## A search through films with (110) faces that contain tungsten for a wanted value of surface energy

Among 12 films with (110) faces that contain tungsten, one with a surface energy of 3.0 J/m², within 0.1 J/m², is to be found. Candidates are calculated one by one with r2SCAN in the unnamed code.

Earlier calculations give the mean nearest-neighbour distance of each candidate, listed in the table below.

| candidate | crystal structure | film | mean nearest-neighbour distance (Å) |
|---|---|---|---|
| Ta4WMo5(110) | P4/mmm | 9.0 Å | 2.7066 |
| AlWO4(110) | C2/m | 14.5 Å | 1.8700 |
| WMoN2(110) | Pmm2 | 7.0 Å | 2.0775 |
| WP2(110) | C2/m | 8.7 Å | 2.3700 |
| Ta5RuW4(110) | P4/mmm | 6.8 Å | 2.7122 |
| WMoN(110) | P2/m | 4.9 Å | 1.9961 |
| W4Mo3(110) | I4/mmm | 11.1 Å | 2.6714 |
| WSnO4(110) | I4_1md | 4.8 Å | 1.8288 |
| NiW(110) | P4/mmm | 11.2 Å | 2.5556 |
| WO2(110) | P4_2/mnm | 14.0 Å | 1.9541 |
| NiWO4(110) | P2/c | 7.1 Å | 1.8609 |
| Nb4WMo5(110) | P4/mmm | 9.0 Å | 2.7030 |

We can be guided by a trend seen before in films with (110) faces that contain tungsten: those with a larger mean nearest-neighbour distance mostly have a higher surface energy.

1. Starting with WO2(110), we find a surface energy of 1.8 J/m².
2. The result is below the target. The next candidate should have a larger mean nearest-neighbour distance, so we take WP2(110) (2.3700 Å) and obtain 1.4 J/m².
3. For WP2(110) the result moved the wrong way. The mean nearest-neighbour distance is a useful guide but not a complete one, so we continue. We are below the target, so we move to Ta5RuW4(110), with a larger mean nearest-neighbour distance of 2.7122 Å. Its result is 3.2 J/m².
4. Drawing a straight line through the last two points, we expect the target near a mean nearest-neighbour distance of 2.6742 Å. The closest remaining candidate is W4Mo3(110), at 2.6714 Å, which yields 3.4 J/m².
5. Contrary to the rule of thumb, W4Mo3(110) takes us further from the target. Other factors besides the mean nearest-neighbour distance must play a role, and we carry on. We are above the target, so we move to NiW(110), with a smaller mean nearest-neighbour distance of 2.5556 Å. Its result is 3.0 J/m².

This is the crystal we were looking for, so the search ends after five runs.